### Among crystals of space group R-3m that contain oxygen, one crystal with the wanted band gap

The aim is to find, among 9 crystals of space group R-3m that contain oxygen, one with a band gap of 1.4 eV within 0.1 eV. Candidates are calculated one at a time with SCAN in GPAW. For all candidates the mean atomic mass is known in advance, as listed here.

```
candidate,mean atomic mass (u)
Li3FeNi3O8,25.4
SrCaO2,39.9
Zr3SiO8,35.8
Rb2Sn2O3,65.2
RbKSn2O3,58.6
NaCoO2,28.5
LiNiO2,24.4
BaHgO2,92.5
Li3Ni3RuO8,28.4
```

The choice is guided by earlier results for crystals of space group R-3m that contain oxygen: in these, a higher mean atomic mass mostly accompanies a larger band gap.

For the first candidate, BaHgO2, the band gap is found to be 2.9 eV. This is too high, so a crystal with a lower mean atomic mass is taken next: Rb2Sn2O3, whose mean atomic mass is 65.2 u. It gives 1.3 eV. The crystal therefore meets the requirement, and the search stops after two runs.